A search among films with (110) faces that contain arsenic for a prescribed ionisation energy

The task is to identify which of 8 films with (110) faces that contain arsenic has an ionisation energy of 4.872 eV, within 0.020 eV. The ionisation energy is calculated with PBE+D3(BJ) in VASP, one candidate at a time. The calculations were performed on structures that had been relaxed with PBEsol beforehand.

Values of the band gap from earlier calculations are listed below for all candidates.

| candidate | crystal structure | film | band gap (eV) |
|---|---|---|---|
| InAs(110) | zinc blende | 4.3 Å | 1.5 |
| In5Sb2As3(110) | – | 11 Å, Sb at the surface | 0.4 |
| CdGeAs2(110) | I-42d | 8.4 Å | 0.6 |
| GaAs(110) | zinc blende | 12.1 Å | 0.9 |
| In2SbAs(110) | – | 9 Å, Sb at the surface | 0.7 |
| AgAsPI(110) | Pmm2 | 5.5 Å | 0.4 |
| In2AsP(110) | – | 9 Å, P at the surface | 0.9 |
| In2AsN(110) | – | 9 Å, N at the surface | 0.2 |

For films with (110) faces that contain arsenic, earlier results indicate that the ionisation energy is mostly higher where the band gap is larger. This trend is used to choose the next candidate. The first candidate is In2SbAs(110), with a calculated ionisation energy of 4.421 eV. Since the result is too low, the search moves to a larger band gap. The candidate InAs(110), whose band gap is 1.5 eV, gives 5.048 eV. Since the result is too high, the search moves to a smaller band gap. The candidate GaAs(110), whose band gap is 0.9 eV, gives 4.884 eV. Accordingly, this is the crystal sought, and the search is concluded.